## Tuning the volume per atom of TiN (rock salt) by strain along [001] under uniaxial stress

For TiN (rock salt), the question was at which strain along [001] under uniaxial stress its volume per atom would equal 9.624 Å³, to within 0.020 Å³. Runs with PBE in ABINIT were made to answer it. Only the settings -3, -1.5, 0, +1.5 and +3 % were available for the runs.

A first run was made at +1.5 % and gave 9.678 Å³.

The result up to this point had been too high. As stretching a crystal usually gives it more volume, 0 % lay on the side that should correct this, and it gave 9.585 Å³.

No setting met the tolerance. The neighbouring settings 0 % and +1.5 % bracketed the target of 9.624 Å³, and the nearer result came from 0 %, at 9.585 Å³. Linear interpolation between them placed the target at about +0.6 %.